# Tuning the maximum zone-centre phonon frequency without LO shift of CoC2S2N2 (single layer) by strain along the line at right angles to a shortest lattice vector under uniaxial stress

We want to find the strain along the line at right angles to a shortest lattice vector under uniaxial stress at which the maximum zone-centre phonon frequency without LO shift of CoC2S2N2 (single layer) reaches 2094 cm⁻¹, within 3 cm⁻¹. To answer this, we run calculations with PBE in the unnamed code. For this question, the available settings are 0, +1.5, +3 and +6 %, and we cannot compute any values in between.

The search starts at 0 %, where the result is 2128 cm⁻¹. I start at one end of the range, and the result is too high. This leaves settings on one side only. With +1.5 %, the value becomes 2111 cm⁻¹. Drawing a straight line through the last two results, we place the target at about +3.0 %. At +3 %, the nearest setting we can use, the result is 2093 cm⁻¹. This meets the target of 2094 cm⁻¹ within the tolerance, and the search finishes after three runs.

The following table summarises each run of this search in the order it takes place.

```
strain (%)	max. phonon at Γ, no LO shift (cm⁻¹)
0	2128
1.5	2111
3	2093
```